**Finding the thickness of a film with (110) faces at which InCuSe2 (I-42d) reaches a target ionisation energy**

At what thickness of a film with (110) faces does InCuSe2 (I-42d) reach an ionisation energy of 5.336 eV, within 0.020 eV? Calculations with PBEsol in GPAW 26.7.0 can answer that, as follows. The set of settings is fixed at 4.1, 6.1, 8.2 and 10.2 Å, and runs outside that set are not possible.

At 8.2 Å the result is 5.060 eV. The result falls short of the target, but one point gives no direction. A run at 10.2 Å gives 5.037 eV. The last step went the wrong way, so the next run is at 6.1 Å, on the other side. It gives 5.166 eV. That moved in the right direction but not far enough. Going further, to 4.1 Å, gives 5.346 eV. This result is close enough to 5.336 eV, and the search ends after four runs.